### Dependence of the band gap of GaAs (zinc blende) on share of Ga replaced by Al

The aim is the share of Ga replaced by Al that brings the band gap of GaAs (zinc blende) to 1.059 eV within 0.030 eV. The calculations use PBEsol in GPAW. Calculations are available only at 0, 25, 50, 75 and 100 %.

We begin at 50 %, which gives 0.994 eV. The value is too low. One run cannot indicate the direction, so we add a second run at 100 %, which gives 1.339 eV. The runs at 50 % and 100 % enclose the target. We therefore choose 75 %, between them, which gives 1.061 eV. With this, the search for 1.059 eV is complete after three runs. Interpolation between the runs places the exact value of 1.059 eV at about 74.3 %.